### Biaxial strain in the (11-20) plane as a route to a target minimum direct gap in Al3InO6 (R3)

Calculations with PBE+D3(BJ) in SIESTA are used to find at which biaxial strain in the (11-20) plane the minimum direct gap of Al3InO6 (R3) comes to 3.91 eV, within 0.02 eV. Structural relaxation preceded these calculations and was done with PBEsol. Runs could be performed at -1.5, 0, +1.5 and +3 % and at no other settings.

The search begins at 0 %, which gives 3.81 eV.

A second run at +1.5 % is needed, because the value is too low and one run does not reveal which way to move. It gives 3.64 eV.

A straight line through the last two runs reaches the target at about −0.9 %. The nearest available setting is −1.5 %, which gives 3.91 eV.

That result is within the tolerance, and no further runs were needed.

For reference, the following table gathers every run described above in the sequence in which it was made.

```
strain (%)	minimum direct gap (eV)
0	3.81
1.5	3.64
-1.5	3.91
```